For YNiC2 (Amm2), we look for the biaxial strain in the (001) plane that gives a density of 6.37 g/cm³, to within 0.01 g/cm³. Each run is an LDA calculation in CP2K. Only the settings -3, -2, -1 and 0 % are open to calculation, and no values in between can be tried.

The search opens with a run at -1 %, which gives 6.29 g/cm³. So far the value is too low. Physics gives a clear hint here: stretching a crystal usually lowers its density. Following that hint, we move to -3 % and obtain 6.45 g/cm³. The last two points, joined by a straight line, reach the target at about -2.0 %. At -2 %, the nearest setting, the result is 6.37 g/cm³. This result lies within the tolerance, which completes the search.